Out of 11 sheets that contain gallium, which one has an ionisation energy of 5.56 eV (within 0.04 eV)? To find out, we calculated the ionisation energy for the candidates one after the other, using PBEsol in VASP 6.6.1. Before these calculations, the crystal structures had been relaxed with PBE. From earlier calculations we already know the band gap for every candidate. These values are shown here:

```
candidate    band gap (eV)
Ga3TeSe2               1.5
GaTe                   1.3
GaAgBr4                1.4
Ga2In4Se3S3            1.4
GaAuBr4                0.7
Ga6Te2Se3S             1.6
GaCuBr4                0.4
GaBi2SbTe6             0.3
Ga6Te2SeS3             1.6
LiGaBr4                2.1
Ga3TeSeS               1.6
```

For sheets that contain gallium, a larger band gap usually goes along with a higher ionisation energy, based on earlier results. This helped us choose the next candidate.

1. For Ga3TeSeS, our first candidate, we get an ionisation energy of 5.70 eV.
2. Since this is too high, the next candidate should have a smaller band gap. We chose GaAgBr4 (1.4 eV) and got 6.21 eV.
3. Against our rule of thumb, GaAgBr4 ends up further from the target. This shows that the band gap is not the only thing that counts, so we continued the search. Because the last result is too high, GaAuBr4 was taken next, as its band gap of 0.7 eV is smaller, and the calculation gives 5.53 eV.

That is close enough, so this is the one.